Which pressure brings Mg2Si (antifluorite) to the set density

The question is at which pressure the density of Mg2Si (antifluorite) comes to 2.117 g/cm³, within 0.009 g/cm³. It is settled by r2SCAN calculations run in GPAW 26.7.0. Runs are possible only at 0, 1.5, 3 and 4.5 GPa.

At 1.5 GPa the result is 2.050 g/cm³. Current result too low, and pressure raises the density, so the search moves to 3 GPa. Result: 2.096 g/cm³. The step helped but fell short. Continuing to 4.5 GPa gives 2.140 g/cm³. The target of 2.117 g/cm³ is bracketed by 3 GPa and 4.5 GPa, adjacent settings whose results both fall outside the tolerance. The nearer one is 3 GPa (2.096 g/cm³). By straight-line interpolation the target would be reached at about 3.7 GPa.